Goal: the thickness of a film with (11-20) faces at which In4AsP3 (P3m1) has an ionisation energy of 5.444 eV, within 0.020 eV. Calculations with r2SCAN+D3(BJ)-ATM in the unnamed code. Only 4.2, 6.3, 8.4 and 10.5 Å are available as settings.

The first setting, 4.2 Å, gives 5.739 eV. Too high at the first run, which used the outermost setting. The next run therefore uses 6.3 Å and gives 5.619 eV. Still short of the target. Continuing to 8.4 Å gives 5.529 eV. Moving further the same way, to 10.5 Å: 5.430 eV. This is within tolerance, and the search ends after four runs.